In this exercise we ask at which pressure the shortest interatomic distance of Gd2O3 (P-3m1) reaches 2.199 Å, within 0.003 Å. We answer the question with PBEsol calculations in the unnamed code. For this task, the runs have been set up at -2, -1, 0, 0.9, 2.1, 4.5, 9 and 22.5 GPa and at no other settings.

A first run at 0 GPa gives a value of 2.227 Å.

Our current result is too high, and we know that pressure usually brings the atoms closer together. This tells us which side of the range to search, and the next run, with 9 GPa, gives 2.200 Å. This result is within the tolerance, which completes the search.